### Sr2HfTiO6 (Pmm2): setting the volume per atom by way of the biaxial strain in the (001) plane

The question here is at which biaxial strain in the (001) plane the volume per atom of Sr2HfTiO6 (Pmm2) reaches 13.026 Å³, within 0.040 Å³, and we answer it with r2SCAN calculations in VASP. Now, runs can be done at -3, -1.5, 0, +1.5 and +3 %, but not at any other setting.

First we try -1.5 %. That gives 12.798 Å³. The value so far is too low, and since stretching a crystal usually gives it more volume, the next setting to try is +1.5 %, which gives 13.291 Å³.

Following a straight line through the last two results lands us near -0.1 %. Running at the closest setting, 0 %, we get 13.020 Å³. That result is within the tolerance, and the search ends.

If you want the whole sequence at a glance, every run so far is in the table below, in the order it was made.

| strain (%) | volume per atom (Å³) |
|---|---|
| -1.5 | 12.798 |
| 1.5 | 13.291 |
| 0 | 13.020 |